### Finding the biaxial strain in its plane at which TiTaSnS6 (single layer) reaches a given film height

In this exercise we look for the biaxial strain in its plane at which TiTaSnS6 (single layer) has a film height of 2.759 Å, within 0.005 Å. The calculations are done with PBEsol in VASP 6.6.1. Runs are available only at 0, +1.2, +2.4 and +3.6 %, and no intermediate settings may be used.

A first calculation at 0 % yields 2.834 Å. With the first setting taken from one end of the range, the value it gives is too high, and so the search can only continue in one direction. Moving on to +2.4 %, we obtain 2.760 Å. That settles it: +2.4 % gives 2.760 Å, which meets the target of 2.759 Å after two runs.